**Finding the biaxial strain in the (0001) plane that gives BaNaBi (P-62m) a chosen volume per atom**

Our target is a volume per atom of 36.11 Å³ for BaNaBi (P-62m), with a tolerance of 0.07 Å³. The setting we vary is the biaxial strain in the (0001) plane, and each run uses PBEsol in GPAW. Runs are limited to 0, +0.75, +1.5 and +2.25 %, and no other setting can be chosen.

The first run, at 0 %, gives 35.97 Å³.

The current value is too low. Since stretching a crystal usually gives it more volume, the next setting has to lie on the side that corrects this, which is +0.75 %. It gives 36.34 Å³. The target of 36.11 Å³ lies between the results for 0 % and +0.75 %, which are neighbouring settings, but neither result is within the tolerance. The closer of the two is 0 %, with 35.97 Å³. A straight line between the two results reaches the target at about +0.28 %.